In this section I look for the pressure that brings the minimum direct gap of Ta2NbAsO10 (Pm) to 0.97 eV, within 0.02 eV, with calculations done in VASP at the PBE level. Only the settings 0, 5, 10, 15 and 20 GPa were available for the runs.

A first run was made at 0 GPa and gave 0.66 eV. A value below the target was obtained in the first run, which used a setting at one end of the range. The search is therefore continued on the one remaining side, with 5 GPa. The result is 0.74 eV. A linear estimate from the last two runs puts the target near 19.4 GPa, so I chose the nearest available setting, 20 GPa, where the result is 1.11 eV. According to a straight line through the last two points, the target lies at about 14.3 GPa. The nearest setting that can be used is 15 GPa, which gives 0.97 eV. As this falls within the allowed deviation from 0.97 eV, the search stopped here, having taken four runs in total.